**Setting the lattice parameter b of Ti8Si5Ge3 (Cm) through the pressure**

The goal is a lattice parameter b of 7.776 Å for Ti8Si5Ge3 (Cm), within 0.005 Å. We look for the pressure that gives it. The runs use PBE in VASP 6.6.1. There are runs at 0, 2, 4 and 8 GPa. Those are the only settings we can use.

Start with 0 GPa. The value comes out at 7.828 Å.
Right now we are too high. From physics, pressure usually shortens the lattice parameters. So the next run should use 2 GPa. That run gives 7.802 Å.
Draw a straight line through the last two runs. It hits the target at about 4.0 GPa. The nearest setting we can use is 4 GPa, and it gives 7.776 Å.
This is close enough. The run at 4 GPa gives 7.776 Å. The search needed three runs.

Below is the full list of runs. Each row is one run, in the order it was made.

```
pressure (GPa)  b (Å)
0               7.828
2               7.802
4               7.776
```